Calculations with r2SCAN in the unnamed plane-wave code are used to find which of 14 crystals of space group P4/mmm has a volume per atom of 19.1 Å³ to within 0.5 Å³, treating one candidate at a time. The table below gives the known mean atomic mass of every candidate.

```
candidate   mean atomic mass (u)
RbFeBr4                    76.82
K2TaSbO6                   47.69
NbRu3Si2                   75.38
Ta5RuW4                   174.12
SrFeO2                     43.87
ScAl2GaSb4                 81.96
ZnCo2Si                    52.83
Ti2Fe4SnC                  56.23
CoNiSi2                    43.45
Sc2GaCu                    55.80
Zr2HfTiN4                  58.10
Zn3GeO4                    41.60
ZrPbSeO2                   81.88
KTi2AlO6                   25.78
```

For crystals of space group P4/mmm, the volume per atom is mostly larger where the mean atomic mass is higher, according to earlier results. This relation informs the selection.

For CoNiSi2, the first candidate, the result is 10.6 Å³.

The result lies below the target. Moving to a higher mean atomic mass, the next candidate is ScAl2GaSb4 (81.96 u), which gives 24.3 Å³.

The straight line defined by the two most recent results reaches the target at a mean atomic mass near 67.34 u. Accordingly, NbRu3Si2 is calculated next, its mean atomic mass of 75.38 u being the closest among those left. The result is 13.4 Å³.

This is below the target, so a crystal with a higher mean atomic mass is taken next. The choice is ZrPbSeO2, whose mean atomic mass is 81.88 u, and it gives 19.0 Å³.

This satisfies the tolerance, so the crystal is the one sought. The search required four runs in total.